Among 16 crystals that contain tellurium, I wanted to find one with an effective hole mass of 0.257 mₑ, allowing 0.060 mₑ. Rather than calculating all of them, I computed the effective hole mass with LDA in GPAW for one candidate after another. Before these calculations, I relaxed the structures with a different method, r2SCAN+rVV10.

The following table summarises the band gap of each candidate, taken from calculations carried out earlier.

| candidate | band gap (eV) |
|---|---|
| WMo3Te3Se3S2 (Pm) | 0.61 |
| W4Te7Se (P3m1) | 0.52 |
| Ge4SnTe4Se (R3m) | 0.47 |
| Ge3SnTeSe3 (Pm) | 0.49 |
| WMoTe4 (Cmm2) | 0.92 |
| Ge2BiSbTe5 (P3m1) | 0.47 |
| PbPTe3 (R-3) | 0.82 |
| Sn4TeSeS2 (Pm) | 0.41 |
| Sn2TeSe (Pmn2_1) | 0.38 |
| WMo3Te4Se3S (Pm) | 0.78 |
| W2Te3S (Cm) | 0.83 |
| WMo3TeSe3S4 (Pm) | 0.76 |
| MoTeSe (Cm) | 0.65 |
| GeBi3SbTe7 (P3m1) | 0.41 |
| WMo3Te5Se3 (Pm) | 0.80 |
| MoTeSe (P6_3mc) | 0.67 |

For crystals that contain tellurium, previous results indicate that the effective hole mass is mostly larger when the band gap is larger. This tells me which candidate to take next. A first calculation, for WMo3Te3Se3S2, gives 1.243 mₑ. This is too high, so I turned to a crystal with a smaller band gap: Sn2TeSe, whose band gap is 0.38 eV. It gives 0.202 mₑ. The search is over: this is the crystal that meets the target of 0.257 mₑ.